# Which share of In replaced by Zn gives In2SbAs (P3m1) the wanted lattice parameter c

Aim: find the share of In replaced by Zn at which In2SbAs (P3m1) has a lattice parameter c of 7.439 Å, within 0.004 Å. Calculations with PBE+D3 in SIESTA 5.4.2. Settings that can be run are limited to 0, 5.56, 12.5 and 25 %.

First run at 0 %: 7.417 Å. The starting setting was the end of the available range, and its value was too low. The search can move in one direction only. Next: 5.56 %, giving 7.440 Å. The target was 7.439 Å, and this result is within tolerance. Done. Interpolation between runs puts exactly 7.439 Å at about 5.32 %.